The biaxial strain in the (100) plane at which Zr2HfN3 (I4/mmm) reaches the wanted density

The question was at which biaxial strain in the (100) plane the density of Zr2HfN3 (I4/mmm) reaches 9.54 g/cm³, to within 0.02 g/cm³. I've tried to answer it with PET-MAD-S 1.6 calculations in UPET. Bear in mind that the only settings available for runs are -2, -1, 0, +1 and +2 %.

Starting at 0 %, I obtained 9.30 g/cm³.

So far the value had come out too low. As stretching a crystal usually lowers its density, the sensible next step was -1 %, and that run gave 9.42 g/cm³.

Fitting a straight line to the last two runs points to about -2.0 %. The run at -2 %, as close to that as the settings allow, gave 9.54 g/cm³.

That falls within the tolerance, so no further runs were needed.